The aim was to find which of 12 films that contain gold had a surface energy of 0.34 J/m², within 0.03 J/m². The surface energy was calculated for one candidate at a time with EAM in LAMMPS 22 Jul 2025. For each candidate the mean nearest-neighbour distance was known from earlier calculations, as listed in the following table.

```
candidate      crystal structure    film  mean nearest-neighbour distance (Å)
CoCuAuPt(110)               Pmm2   8.9 Å                                2.570
Au5Pt(100)                  C2/m  14.2 Å                                2.809
TiAu4(110)                  I4/m   4.6 Å                                2.684
Fe2CoAu(110)                Pmmm   8.7 Å                                2.518
AgAuPt2(010)                C2/m   5.6 Å                                2.634
Ag6Au(11-20)                 R-3   7.6 Å                                2.788
Au8Pt(001)                I4/mmm   4.1 Å                                2.688
AuPd3(111)            Cu3Au type   9.1 Å                                2.730
Ni2AgAu(010)                C2/m   8.3 Å                                2.565
Ag3Au(0001)             P6_3/mmc   7.0 Å                                2.830
CoAu(110)                 P4/mmm   9.8 Å                                2.630
Ni2Au(100)                  C2/m   6.5 Å                                2.533
```

Earlier results for films that contain gold showed that those with a larger mean nearest-neighbour distance mostly had a lower surface energy. This guided the choice of candidates.

The search began with Au8Pt(001), which gave 1.12 J/m². This was too high, so a crystal with a larger mean nearest-neighbour distance came next: Au5Pt(100), whose mean nearest-neighbour distance was 2.809 Å. It gave 0.33 J/m². The crystal sought had been found, after two runs.